Calculations with PBEsol, carried out in VASP, are used to find the biaxial strain in the (110) plane at which HfNbPb2O6 (P4/mmm) has a mean nearest-neighbour distance of 2.198 Å, to within 0.002 Å. At settings other than -1.2, 0, +1.2 and +2.4 %, no runs could be done.

The first run, at 0 %, gives 2.189 Å. The current result is too low, and stretching a crystal usually moves its atoms apart. This fixes the side on which the next setting is chosen. At +1.2 % the calculation gives 2.197 Å. The deviation from the target is now within the tolerance, and the search is concluded.